Among 10 crystals that contain tellurium, one is sought whose mean nearest-neighbour distance equals 1.984 Å to within 0.030 Å. Calculations with SevenNet-0 in SevenNet 0.13.0 are made for a single candidate at a time. The candidates, with their previously known mean atomic masses, are these:

\begin{tabular}{lr}
\hline
candidate & mean atomic mass (u) \\
\hline
CaTe2 (Pa-3) & 98 \\
Li2Fe3TeO8 (P6\_3mc) & 31 \\
Cd6Te3SeS2 (P31m) & 100 \\
MgZnTe2 (P-4m2) & 86 \\
HfWTe8 (P422) & 138 \\
Zn3CdTe2Se2 (Pm) & 90 \\
Sr2MgTeO6 (P4/mmm) & 42 \\
Nd2TeS2 (P-3m1) & 96 \\
GeTe (R3m) & 100 \\
KLaTe2 (R-3m) & 108 \\
\hline
\end{tabular}

Among crystals that contain tellurium, a higher mean atomic mass has mostly gone with a larger mean nearest-neighbour distance in earlier results. This trend is used to choose which candidate to try.

A first calculation, for KLaTe2, returns 3.339 Å. With the value above the target, a candidate with a lower mean atomic mass is needed, and Li2Fe3TeO8 (31 u) gives 1.985 Å. With this the search is complete after two runs: this is the crystal required.